Using UPET 0.3.1 with PET-OMAD-S, the maximum zone-centre phonon frequency without LO shift is calculated for one candidate at a time, to find which of 12 crystals of space group Cmmm has a value of 233.2 cm⁻¹, within 20.0 cm⁻¹.

The table below lists the mean nearest-neighbour distance of each candidate, taken from earlier calculations.

```
candidate   mean nearest-neighbour distance (Å)
ZrTi2TaSi4                                 2.62
ReWO6                                      1.88
MgW                                        2.69
Zr4C3O                                     2.30
MgZnO2                                     1.95
NbSbSe4                                    2.59
MoSe2O9                                    1.81
WSi3O8                                     1.81
MgCdF4                                     2.04
Cd2SnPbS4                                  2.78
W2Te3O3                                    2.19
TiVSi2                                     2.50
```

Earlier results for crystals of space group Cmmm show that those with a larger mean nearest-neighbour distance mostly have a lower value of the maximum zone-centre phonon frequency without LO shift. This was used to guide the choice of candidates.

For the first candidate, ZrTi2TaSi4, the calculated maximum zone-centre phonon frequency without LO shift is 377.9 cm⁻¹.

The result lies above the target, so Cd2SnPbS4 is tried next, as its mean nearest-neighbour distance is larger (2.78 Å). It gives 250.4 cm⁻¹.

This result is close enough to the target of 233.2 cm⁻¹, so the search ends with this crystal after two runs.